We look for the strain along [0001] under uniaxial stress at which Cd2SeS (P3m1) has a band gap of 0.75 eV, within 0.01 eV, and run PBE calculations in SIESTA to find it. A run is possible at -1.5, -0.75, 0, +0.75 and +1.5 %, and at no setting in between or beyond.

At 0 %, the first calculation yields 0.81 eV.

The result exceeds the target. To learn which way to move, we add a run at +1.5 % and get 0.75 eV.

This lies within the tolerance, so the search stops.